At which biaxial strain in the (010) plane does WMo3S8 (Pmm2) have an effective hole mass of 0.657 mₑ? A deviation of up to 0.004 mₑ is accepted. The search uses r2SCAN+D3(BJ) calculations run in GPAW. Calculations can be performed at -0.75, 0, +0.75 and +1.5 % and at no other setting.

The first run is made at +0.75 %. It gives 0.684 mₑ.

This value is too high. One run does not show which way to go. A second run is therefore made at 0 %. It gives 0.717 mₑ.

A straight line through the last two runs reaches the target at about +1.36 %. The nearest available setting is +1.5 %. It gives 0.660 mₑ.

This matches the target of 0.657 mₑ closely enough. The search ends.

The table that follows records each run of the procedure above in its order of execution.

```
strain (%)  hole mass (mₑ)
0.75                 0.684
0                    0.717
1.5                  0.660
```